**Which of the crystals that contain nitrogen has the desired density?**

Which of the 15 crystals that contain nitrogen has a density within 0.3 g/cm³ of 12.1 g/cm³? I calculated the candidates in turn with PBE, using GPAW 26.7.0.

The mean atomic mass of each candidate is already known and is listed below.

```
candidate                  mean atomic mass (u)
AlIn2N3 (Cmc2_1)                           49.8
BaSnN3 (cubic perovskite)                  59.6
Ga3AlN4 (P3m1)                             36.5
ZrTi4N5 (Immm)                             35.3
TaNbWMoN4 (Pmm2)                           76.2
TaMoN2 (P-6m2)                             76.2
Ti2N (rutile)                              36.6
Sc2AlN3 (C2/m)                             26.5
WN (P6_3/mmc)                              98.9
In4Sb3N (P-43m)                           104.8
Al3WN4 (P-6m2)                             40.1
Sc7ZrN8 (Fm-3m)                            32.4
HfMoCN (P3m1)                              75.1
BeSiN2 (I-42d)                             16.3
Si3Ge3N8 (R-3m)                            29.6
```

As a guide, earlier results for crystals that contain nitrogen suggest that a higher mean atomic mass usually goes with a higher density, and candidates are chosen on that basis.

For the first candidate, Ti2N, the density comes out as 4.9 g/cm³. The value is too low. Moving to a higher mean atomic mass, the next candidate was WN, with 98.9 u, and it gave 16.1 g/cm³. Since the result is above the target, I chose a crystal with a lower mean atomic mass, namely HfMoCN (75.1 u), which gave 11.3 g/cm³. That is too low, so the next candidate should have a higher mean atomic mass: TaNbWMoN4, at 76.2 u. It gave 12.0 g/cm³. This is the crystal in question, and the search ends after four runs.